Aim: among 15 crystals that contain gallium, find one with a mean nearest-neighbour distance of 2.1871 Å, within 0.0300 Å. Candidates are calculated one by one with optB88-vdW in CP2K. The table gives the known mean atomic mass of each candidate.

```
candidate             mean atomic mass (u)
GaInCdO4 (R3m)                       51.56
AlGa2B3As3N3 (P-62m)                 38.80
Al6GaSbAs6 (R3m)                     57.35
Ga5SbAsP3 (P1)                       63.82
NbGaS4 (R-3m)                        48.48
GaCuSe2 (I-42d)                      72.80
GaP (WC type)                        50.35
AlGaBi2 (I-42d)                     128.67
CaGa2 (P6_3/mmc)                     59.84
Sr2Ta2GaIr4 (C2/m)                  152.86
Y2Al2GaInN6 (P1)                     41.70
AlGa4Sb5 (Imm2)                      91.47
Y3Sc2GaN6 (Cm)                       42.53
Ga2B3As5 (R3m)                       54.65
Na2GaInS4 (I-4)                      44.85
```

Guide for the search: in crystals that contain gallium, earlier results pair a higher mean atomic mass mostly with a larger mean nearest-neighbour distance.

1. For CaGa2, calculated first, the result is 2.7930 Å.
2. Since the value is above the target, AlGa2B3As3N3 follows, with its lower mean atomic mass of 38.80 u. It gives 1.8909 Å.
3. Linear estimate from the last two results: mean atomic mass about 45.71 u. Closest remaining candidate Na2GaInS4 (44.85 u) gives 2.4563 Å.
4. A lower mean atomic mass should lower the result. Candidate Y2Al2GaInN6 (41.70 u) gives 1.9971 Å.
5. A higher mean atomic mass should raise the result. Candidate Y3Sc2GaN6 (42.53 u) gives 2.1805 Å.

This crystal meets the target within tolerance, found after five runs. End of search.